Pressure as a means of adjusting the lattice parameter a of ReTeS (P-6m2)

We searched for the pressure at which the lattice parameter a of ReTeS (P-6m2) equals 3.229 Å to within 0.006 Å. All runs used PBE+D3(BJ) as implemented in VASP. Runs can be performed at 0, 2, 4, 6 and 8 GPa, and at no other setting.

The starting point was 0 GPa, which gave 3.315 Å.

So far the result is too high. It is known that pressure usually shortens the lattice parameters. The search therefore moves to 4 GPa. There the value is 3.250 Å.

A straight line through the last two runs reaches the target at about 5.3 GPa. The nearest available setting is 6 GPa, which gave 3.225 Å.

This lies within the tolerance of the target value. No further runs are needed.

All runs are collected in the following table in chronological order.

| pressure (GPa) | a (Å) |
|---|---|
| 0 | 3.315 |
| 4 | 3.250 |
| 6 | 3.225 |